We want the share of Se replaced by I at which the film height of ZrTiTe2Se2 (sheet) comes to 3.610 Å, give or take 0.002 Å, and we are finding it with PBE in the unnamed code. Only 0, 8.33, 12.5 and 25 % are open to us as settings for the runs.

First up is the run at 25 %, which gives 3.682 Å.

A value that is too high from the very end of the range narrows things down to one side. Our next run therefore used 8.33 %, and it returned 3.611 Å. With that inside the tolerance, we can stop. The search used two runs altogether.